At which biaxial strain in the (010) plane does the volume per atom of Nb3CrN4 (Imm2) come to 9.96 Å³, within 0.01 Å³? We answer this with calculations using r2SCAN in the unnamed plane-wave code. Calculations were possible only at -1.5, -1, -0.5 and 0 %.

The first run, at 0 %, gives 10.21 Å³. The value so far is too high. Since stretching a crystal usually gives it more volume, the next setting should lie on the side that corrects this, so we try -1 %, which gives 10.05 Å³. Drawing a straight line through the last two results, we expect the target at about -1.56 %. The nearest setting we can use is -1.5 %. It gives 9.96 Å³. That is close enough to the target of 9.96 Å³, and the search stops after three runs.